Search over biaxial strain in the (001) plane for a target minimum direct gap in BaTiO3 (Amm2)

This search looks for the biaxial strain in the (001) plane that brings the minimum direct gap of BaTiO3 (Amm2) to 2.33 eV within 0.01 eV. All runs use PBEsol in VASP. Only the settings -2.4, -1.6, -0.8 and 0 % were available for the runs.

Starting at 0 %, the calculation gives 2.37 eV.

With the first setting already at the limit of the range and its result too high, every remaining candidate lies on one side. Next in line is -1.6 %, with a result of 2.24 eV.

According to a straight line through the two latest runs, the target should be met near -0.49 %. The nearest setting, -0.8 %, gives 2.31 eV.

Between -0.8 % and 0 %, two neighbouring settings, the result passes through 2.33 eV, but neither one lies within the tolerance. The nearest result is 2.31 eV for -0.8 %. A straight line between them would reach the target at roughly -0.53 %.